Which strain along [001] under uniaxial stress gives HfTi2 (C2/m) a uniaxial stress of -1.5 GPa, to within 0.3 GPa? We find out by calculating with PET-OMat-S in UPET. We can only run calculations at -2.4, -1.2, +1.2 and +2.4 %, so those are the settings we have to work with.

We begin with +2.4 %, which gives 2.6 GPa.

Right now we are too high. Here the physics helps: more stretching needs more tensile stress. That points us to -1.2 %, which gives -1.5 GPa. That is within the tolerance, so we stop here after two runs.